Which of 11 crystals of space group F-43m has a transverse speed of sound of 1.456 km/s, to within 0.080 km/s? We calculate the transverse speed of sound with PBEsol in the unnamed code, one candidate at a time.

The mean atomic mass is already known for every candidate and is listed below.

<table>
<tr><th>candidate</th><th>mean atomic mass (u)</th></tr>
<tr><td>TiNbRuMo</td><td>84.45</td></tr>
<tr><td>TiAlCuRh</td><td>60.33</td></tr>
<tr><td>Mg4HfSiO8</td><td>30.84</td></tr>
<tr><td>Fe2CoGe</td><td>60.81</td></tr>
<tr><td>LiAu5</td><td>165.30</td></tr>
<tr><td>CdAu5</td><td>182.88</td></tr>
<tr><td>Fe2CoPb</td><td>94.46</td></tr>
<tr><td>TiCu4Ag</td><td>68.32</td></tr>
<tr><td>TiAlRuW</td><td>89.94</td></tr>
<tr><td>Fe2CoSn</td><td>72.33</td></tr>
<tr><td>FeCoRuSi</td><td>60.98</td></tr>
</table>

Among crystals of space group F-43m, a higher mean atomic mass has mostly gone together with a lower transverse speed of sound in earlier results, and we use this to choose.

The search begins with TiAlCuRh, which gives 2.747 km/s. The value exceeds the target, so we turn to a crystal with a higher mean atomic mass. For LiAu5, at 165.30 u, the result is 1.494 km/s. This is the crystal we were looking for, and the search ends here.